For a set of 14 crystals that contain phosphorus, the task is to find one with a minimum direct gap of 1.53 eV, within 0.06 eV. Candidates are calculated one by one with r2SCAN in GPAW. The calculations used crystal structures that had been relaxed beforehand with LDA.

The candidates and their known mean atomic masses are listed in the table.

| candidate | structure | mean atomic mass (u) |
|---|---|---|
| Al2In2As3P | Pm | 67.4 |
| GaInP2 | Pmn2_1 | 61.6 |
| B3AsPN | P3m1 | 25.4 |
| GaIn5P6 | Pm | 69.1 |
| GaInP2 | P-4m2 | 61.6 |
| GaBP2 | R3m | 35.6 |
| GaP | R-3m | 50.3 |
| Al3Ga5As5P3 | P3m1 | 56.1 |
| GaIn3P4 | P-43m | 67.3 |
| Al5BPN5 | P3m1 | 20.6 |
| In3As2P | P3m1 | 87.5 |
| GaP | zinc blende | 50.3 |
| InP | wurtzite | 72.9 |
| K5AuAsP | P6_3mc | 62.3 |

The next candidate was chosen using a trend from earlier results for crystals that contain phosphorus: a higher mean atomic mass mostly goes with a smaller minimum direct gap. The first calculation, for In3As2P, gives 0.47 eV. The value lies below the target. The next candidate, GaP (zinc blende), has a lower mean atomic mass of 50.3 u and gives 2.75 eV. A straight line through the last two results suggests a mean atomic mass near 70.2 u. Of those remaining, GaIn5P6 (69.1 u) is closest, and it gives 1.22 eV. The last two results give a linear estimate of about 65.3 u for the mean atomic mass. Among the candidates left, GaIn3P4 is closest with 67.3 u, and its result is 1.44 eV. This is too low, so a crystal with a lower mean atomic mass is next: K5AuAsP, whose mean atomic mass is 62.3 u. It gives 1.10 eV. Against the rule of thumb, K5AuAsP gives a result further from the target. The mean atomic mass alone therefore does not decide the outcome, and the search goes on. Since the value is too low, the next candidate is Al3Ga5As5P3, with a lower mean atomic mass of 56.1 u. Its result is 1.49 eV. This crystal meets the target within the tolerance, which ended the search after six runs.